## Finding the share of Y replaced by In that gives Y2O3 (P2_1/m) a chosen lattice parameter b

In this part I wanted to find out at which share of Y replaced by In the lattice parameter b of Y2O3 (P2_1/m) reaches 3.378 Å, within 0.002 Å. To answer this I ran calculations with r2SCAN in VASP. Runs were possible only at 0, 12.5, 75 and 100 %, so I had to choose from these values.

I started at 0 % and got 3.384 Å.

Since I had started at one end of the range and the result was too high, I could only move in one direction. I chose 75 % next, and it gave 3.279 Å.

Between 0 % and 75 % the result passes the target, so I ran 12.5 % next. This gave 3.379 Å.

The result is within the tolerance, which ended the search after three runs.

From an interpolation between the runs, 3.378 Å itself would be reached at about 13.1 %.